## Strain normal to the plane of Al3Cu2 (P-3m1) as a function of biaxial strain in the (0001) plane

Using LDA in SIESTA, runs at several settings of the biaxial strain in the (0001) plane are made until the strain normal to the plane of Al3Cu2 (P-3m1) lies within 0.070 % of 0.324 %. Calculations are available only at -1.6, -0.8, +0.8 and +1.6 %.

We start at +1.6 %, which gives -0.663 %. The value so far is too low. Since a crystal that is stretched in a plane usually gets thinner across it, the next setting is -0.8 %, which gives 0.342 %. This meets the target of 0.324 % within the tolerance, and no further runs are needed. Interpolation between the runs places exactly 0.324 % at about -0.757 %.